**Mean nearest-neighbour distance of Ca2SiO4 (I4/mmm) as a function of biaxial strain in the (110) plane**

The target is a mean nearest-neighbour distance of 1.99 Å for Ca2SiO4 (I4/mmm), within 0.01 Å. I varied the biaxial strain in the (110) plane and calculated each setting with MACE-MPA-0 in MACE. The runs are limited to -1, 0, +1 and +2 %.

Starting at 0 %, I got 1.96 Å.

The current value is too low. The relevant fact here is that stretching a crystal usually moves its atoms apart. Following it, the next setting is +2 %. That run gives 1.99 Å.

That result meets the target within the tolerance. No further runs are needed.